### Search among films with (010) faces for a set band gap

Among 9 films with (010) faces, we look for a band gap of 3.51 eV within 0.20 eV, calculating one candidate after another with r2SCAN in the unnamed plane-wave code.

Earlier calculations give the mean nearest-neighbour distance of each candidate:

```
candidate,crystal structure,film,mean nearest-neighbour distance (Å)
Cu5Pt(010),C2/m,11.8 Å,2.526
NbGaO4(010),Cmmm,6.7 Å,1.922
Ti5Nb(010),Cm,7.1 Å,2.729
V2Mn2O7(010),C2/m,12.8 Å,1.776
Sc4AlGaN6(010),C2/m,13.8 Å,2.102
RuPSe(010),P2_1/c,5.9 Å,2.309
SrSO3(010),P2_1/m,13.1 Å,1.736
PdSe2(010),Pa-3,9.5 Å,2.450
NbAlO4(010),Pbcn,5.6 Å,1.795
```

For films with (010) faces, earlier results link a larger mean nearest-neighbour distance to a smaller band gap in most cases. Candidates are picked with this in mind.

We begin with SrSO3(010), which gives 4.46 eV.

Too high. The next choice is NbGaO4(010), whose mean nearest-neighbour distance of 1.922 Å is larger, and its result is 3.38 eV.

The result is close enough to 3.51 eV, and this crystal completes the search.